Exercise: finding a target formation energy among crystals of space group Pmm2

We search 12 crystals of space group Pmm2 for a formation energy of -1.72 eV/atom, with a tolerance of 0.10 eV/atom, calculating one candidate at a time with PBE in CP2K 2026.2. The following table gives the volume per atom for each candidate, as found in earlier calculations.

```
candidate   volume per atom (Å³)
TaFePb2O6                  13.34
BaSrZrSnO6                 14.77
CaPbPI                     42.81
AlInBiAs                   31.46
AlIn3Sb3As                 33.34
Nb3Al3Ru2                  15.91
Zr2HfTiN4                  11.49
GaInSbN                    22.03
Ge7Sn                      25.55
Ca2ScTaO6                  13.34
TaNb3As2N2                 14.41
Zr4SiGe3                   21.42
```

Previous work on crystals of space group Pmm2 shows that a larger volume per atom mostly comes with a higher formation energy, which gives us a sensible order in which to try the candidates.

For CaPbPI, the first candidate, the calculated formation energy is -0.72 eV/atom.

Since the value is too high, we try AlIn3Sb3As, whose volume per atom is smaller at 33.34 Å³. The result is -0.16 eV/atom.

Contrary to the rule of thumb, AlIn3Sb3As takes us further from the target. Clearly the volume per atom does not decide everything, but we carry on. Since the value is too high, we try Zr4SiGe3, whose volume per atom is smaller at 21.42 Å³. The result is -0.56 eV/atom.

The result is above the target, so we move to a crystal with a smaller volume per atom. We choose Zr2HfTiN4 (11.49 Å³), which gives -1.73 eV/atom.

The result for Zr2HfTiN4, -1.73 eV/atom, is close enough to -1.72 eV/atom, and the search ends after four runs.